Among 11 crystals of four elements, we seek one with an effective hole mass of 5.71 mₑ, allowing a deviation of 0.07 mₑ. Each candidate is calculated separately with PBEsol, using Quantum ESPRESSO 7.5. Earlier calculations give the band gap of each candidate, and these values are listed in the following table.

```
candidate            band gap (eV)
CsKGe2Cl6 (P4/mmm)           0.518
NaLaSO (P4/nmm)              3.144
Na2LiAlH6 (Fm-3m)            2.480
Ti4Ni4Si3Ge (P-43m)          0.761
Al3GaB2P6 (P31m)             0.825
TaNbB2O8 (I-4m2)             3.014
MgZn2CdS4 (R3m)              1.574
BaSc2Si2O8 (P-3)             4.580
ZrSi2GeO8 (P3m1)             4.393
Mg3SiGe2N6 (P31c)            0.571
ZrHfSi2O8 (Amm2)             2.859
```

Among crystals of four elements, earlier results indicate that a larger band gap mostly goes with a larger effective hole mass, so the search was steered by the band gap of each candidate. A first calculation, for ZrSi2GeO8, returns 2.05 mₑ. To bring the value up, the search turns to BaSc2Si2O8, which has a larger band gap of 4.580 eV. Its result is 5.67 mₑ. That result matches the target of 5.71 mₑ, so this crystal is the one that was sought.